The question is at which biaxial strain in the (0001) plane the mean nearest-neighbour distance of Zn2SeS (P3m1) reaches 2.3568 Å, within 0.0030 Å. I answered it with PBE calculations in VASP 6.6.1. Calculations can only be done at -4.5, -3, -1.5 and 0 %.

A first calculation at 0 % returns 2.3916 Å. So far the value is too high. The next setting follows from the fact that stretching a crystal usually moves its atoms apart, which points to −3 %. Its result is 2.3652 Å. Drawing a straight line through the last two results gives roughly −4.0 %. The next run is at −4.5 %, the nearest available setting, and gives 2.3512 Å. No available setting hits 2.3568 Å within the tolerance. The target falls between −4.5 % and −3 %, and of these −4.5 % comes closest with 2.3512 Å. Linear interpolation between them puts the target at roughly −3.9 %.